**Which of the crystals that contain ruthenium has the wanted formation energy**

Calculations with PET-OMat-S+D3(BJ) in UPET, done one candidate at a time, were used to find which of 13 crystals that contain ruthenium has a formation energy of −0.4185 eV/atom, within 0.0100 eV/atom.

Earlier calculations give the following volumes per atom for the candidates:

| candidate | volume per atom (Å³) |
|---|---|
| Ru2Si3 (P-4c2) | 13.57 |
| NbRuAs (half-Heusler) | 17.27 |
| RuSe2 (Pnnm) | 18.15 |
| Al3GaRu2 (C2) | 13.68 |
| Al2Ru (Fddd) | 13.63 |
| Ru4SiGe3 (R3) | 13.81 |
| NbRuP (half-Heusler) | 16.28 |
| Ga2Ru (Fddd) | 13.99 |
| NiRuSi2 (P2_1) | 11.86 |
| NbRuSb (half-Heusler) | 19.23 |
| NiRuGe2 (Pmn2_1) | 14.01 |
| NbRuBi (half-Heusler) | 20.45 |
| AlGa3Ru2 (C2) | 13.87 |

Earlier results for crystals that contain ruthenium show that those with a larger volume per atom mostly have a higher formation energy. That guides the choice here.

1. I started with Al2Ru. Result: −0.6844 eV/atom.
2. Since the value is too low, a larger volume per atom is needed. NbRuAs, with 17.27 Å³, gives −0.4162 eV/atom.

That is close enough to −0.4185 eV/atom to be within the tolerance, so this crystal is the one sought.